**Searching crystals that contain ruthenium for a target formation energy**

Among 12 crystals that contain ruthenium, we searched for one with a formation energy of −1.0478 eV/atom, within 0.0800 eV/atom, calculating the formation energy with HSE06 in the unnamed plane-wave code for one candidate at a time. The following table lists the candidates together with their mean nearest-neighbour distance, taken from earlier calculations.

```
candidate           mean nearest-neighbour distance (Å)
Ru4Si3Ge (R3)                                    2.3803
Ru4SiGe (P4/mmm)                                 2.4140
ZrRuSi (P2_1/m)                                  2.5302
Ba2AlRuO6 (Fm-3m)                                2.1292
Ta2CuRu (Cmmm)                                   2.7416
Pt3Ru3W2 (P-6m2)                                 2.6997
Ba2SrRuO6 (R-3)                                  2.1182
BaCaInRuO6 (F-43m)                               2.1320
Fe2RuSn (F-43m)                                  2.6615
Al3Co2Ru (P4/mmm)                                2.4815
NiRuGe (P4/nmm)                                  2.3988
Ti2AlRu3 (P4/mmm)                                2.6096
```

Candidates were chosen according to earlier findings for crystals that contain ruthenium, in which a larger mean nearest-neighbour distance mostly accompanied a higher formation energy.

1. For Ta2CuRu, calculated first, the formation energy came out as −0.1388 eV/atom.
2. Since the value exceeded the target, the next candidate was chosen with a smaller mean nearest-neighbour distance. The calculation for ZrRuSi (2.5302 Å) yielded −1.0383 eV/atom.

This value fell within the tolerance, so the crystal was accepted and the search was concluded.